# Finding a target band gap among crystals that contain selenium

One candidate at a time, the band gap of 12 crystals that contain selenium is calculated with PBEsol+D3 in GPAW 26.7.0 until one comes to 0.63 eV, within 0.03 eV. Before these calculations, all structures were relaxed with PBE+D3(BJ). Each candidate's mean atomic mass is available in advance, as listed here.

```
candidate    structure  mean atomic mass (u)
SnSeS             C2/m                    77
Sb4Se3S3        Pmc2_1                    82
Bi2Sb2Se3S3        R3m                    99
Sb2Se3            Pnma                    96
InBiSe3         P2_1/m                   112
Sn2SeS3           P3m1                    69
Ga2TeSe            R3m                    87
In6Te2Se3S          Cm                   101
Ga8Se5S3          P3m1                    66
HgSnSe3           P3m1                   111
Ga2SeS            P3m1                    63
Al4Se3S           P3m1                    47
```

Earlier results for crystals that contain selenium show that those with a higher mean atomic mass mostly have a smaller band gap. This guides the choice.

For HgSnSe3, the first candidate, the band gap comes out as 0.00 eV.

This is too low, so the next candidate has a lower mean atomic mass: SnSeS, with 77 u. It gives 0.63 eV.

SnSeS gives 0.63 eV, which meets the target of 0.63 eV. The search took two runs.